# Screening sheets that contain hafnium by electron affinity

To find a crystal with an electron affinity of 5.661 eV (within 0.030 eV) among 11 sheets that contain hafnium, I ran PBEsol calculations in the unnamed plane-wave code, one candidate after another. The candidates' mean nearest-neighbour distances, from calculations done earlier, are set out in this table:

| candidate | mean nearest-neighbour distance (Å) |
|---|---|
| ZrHfSnSe6 | 2.67 |
| ZrHf2S6 | 2.53 |
| HfSe3 | 2.55 |
| ZrHf2Se4S2 | 2.58 |
| HfTe2I2 | 2.83 |
| HfSe2 | 2.68 |
| ZrHf2TiS8 | 2.48 |
| HfTiS4 | 2.44 |
| Hf4TeSe3S4 | 2.58 |
| ZrHf2SeS5 | 2.54 |
| Hf3TiS8 | 2.48 |

Among sheets that contain hafnium, a larger mean nearest-neighbour distance usually goes with a smaller electron affinity, at least in earlier results. That steered which candidates I picked. First up was ZrHf2Se4S2, at 5.151 eV. With the result too low, I turned to HfTiS4, which has a smaller mean nearest-neighbour distance (2.44 Å), and obtained 5.670 eV. So this is the crystal in question, and the search ended after two runs.